We have 11 crystals that contain arsenic and want one whose formation energy is −0.237 eV/atom, give or take 0.020 eV/atom. We calculate the formation energy for one candidate after another with PBE+D3 in CP2K.

For each candidate, the mean atomic mass is already known. Here it is:

```
candidate	mean atomic mass (u)
AlInBiAs (Pmm2)	106.43
Ca4SnAs (I4mm)	58.99
Al2AsP (R3m)	39.96
Al5GaAsPN4 (P3)	30.55
Al4SbAs2P (P-42m)	51.31
As4S3O3 (C2)	44.39
ZnSiAsP (P3m1)	49.84
Al2SbAs (P3m1)	62.66
AlInSbAs (R3m)	84.62
In2SbAs (R3m)	106.58
Al2GaInSb2AsP (Cm)	73.49
```

For crystals that contain arsenic, earlier results tell us something useful: when the mean atomic mass is higher, the formation energy is mostly higher too. So we let the mean atomic mass steer the search. We start with In2SbAs, and its formation energy comes out at −0.171 eV/atom. The result is above the target, so we go for a lower mean atomic mass. With AlInSbAs, at 84.62 u, we get −0.181 eV/atom. That lands too high. We choose Al2GaInSb2AsP, which has a lower mean atomic mass of 73.49 u, and get −0.250 eV/atom. This crystal fits −0.237 eV/atom, and the search ends here after three runs.